NiSi2 (fluorite): adjusting share of Ni replaced by Ru to reach a set volume per atom

Goal: a volume per atom of 14.722 Å³ (within 0.090 Å³) for NiSi2 (fluorite), reached by changing the share of Ni replaced by Ru. Calculations were done with PBE in CP2K. Runs were only possible at 0, 50, 75 and 100 %.

At 100 %, the first calculation gave 15.320 Å³. After the first run at the end of the range gave too high a value, the only settings left were on one side of it. We ran 75 % next. The result was 14.784 Å³. It lay within the tolerance, and the search stopped there.